**Locating the biaxial strain in the (001) plane at which TiH (P4_2/mmc) reaches a target density**

Using GPAW with PBEsol, we locate the biaxial strain in the (001) plane at which TiH (P4_2/mmc) reaches a density of 4.20 g/cm³ to within 0.01 g/cm³. The available settings are limited to -2.4, -1.2, 0, +1.2 and +2.4 %.

Our starting point is +1.2 %, with a result of 4.15 g/cm³. The current value is too low. Since stretching a crystal usually lowers its density, the next run uses 0 % and gives 4.20 g/cm³. The result meets the target of 4.20 g/cm³ within the tolerance, so the search stops after two runs.